The aim is to find the pressure at which the volume per atom of Sn (I4_1/amd) comes to 26.24 Å³, within 0.08 Å³. Calculations with PBEsol in VASP 6.6.1 are used for this. Runs can be carried out at the following settings only: 0, 1, 2 and 3 GPa.

A first run is made at 0 GPa. It gives 26.88 Å³. The value obtained is too high. Physically, pressure lowers the volume per atom. The search accordingly proceeds to 2 GPa, with a result of 26.01 Å³. The target lies between the results at 0 GPa and 2 GPa, so the next run is at 1 GPa, between the two. It gives 26.42 Å³. No setting meets the tolerance. The target of 26.24 Å³ lies between the results for 1 GPa and 2 GPa, which are neighbouring settings, but neither result is close enough. The closer of the two is 1 GPa, with 26.42 Å³. A straight line between the two results reaches the target at about 1.4 GPa.